Biaxial strain in the (001) plane required for a target minimum direct gap in NaF (rock salt)

At which biaxial strain in the (001) plane does the minimum direct gap of NaF (rock salt) come to 11.088 eV, within 0.020 eV? Calculations with G0W0@PBE in VASP 6.6.1 answer this. The structures used here come from an earlier relaxation with r2SCAN. The available settings are limited to -2, -1, 0, +1 and +2 %, and no runs are possible between or beyond them.

We start at 0 %, which gives 10.883 eV. Since the result is too low and the direction is not known from a single run, we try +1 %. This gives 10.773 eV. Drawing a straight line through the last two results gives about -1.9 % for the target. The closest setting that can be run is -2 %. It gives 11.093 eV. The value falls within the tolerance of the target, which completes the search in three runs.

A complete record of the runs, kept in the order in which they were made, is given below.

| strain (%) | minimum direct gap (eV) |
|---|---|
| 0 | 10.883 |
| 1 | 10.773 |
| -2 | 11.093 |